# Matching a target maximum zone-centre phonon frequency without LO shift within a set of crystals of three elements

A search is made among 10 crystals of three elements for a maximum zone-centre phonon frequency without LO shift of 237.7 cm⁻¹, within 30.0 cm⁻¹. One candidate at a time is calculated, with PET-OMAD-S+D3(BJ) in UPET 0.3.1. Each candidate's mean atomic mass is known from the start. The values are as follows.

| candidate | mean atomic mass (u) |
|---|---|
| AlGeP (P3m1) | 43.53 |
| Hf3Si3N8 (Imm2) | 52.27 |
| Mo2SeS3 (P3m1) | 61.18 |
| GaB5N6 (P-62m) | 17.32 |
| Zn4PbSe5 (R3m) | 86.36 |
| Cd5Se2S3 (R3m) | 81.62 |
| Ga2InSb3 (I-4m2) | 103.26 |
| GeSn2N4 (P2_1/m) | 52.30 |
| Si7GeC8 (Pm) | 22.83 |
| Hf3Si3N8 (C2) | 52.27 |

Among crystals of three elements, a higher mean atomic mass has mostly gone with a lower maximum zone-centre phonon frequency without LO shift in earlier results. The choice is guided by this.

The search starts with Hf3Si3N8 (C2), for which a maximum zone-centre phonon frequency without LO shift of 948.7 cm⁻¹ is obtained.

The result is too high, so a crystal with a higher mean atomic mass is taken next: Zn4PbSe5, with 86.36 u. It gives 239.7 cm⁻¹.

The target of 237.7 cm⁻¹ is met by this crystal. The search is complete after two runs.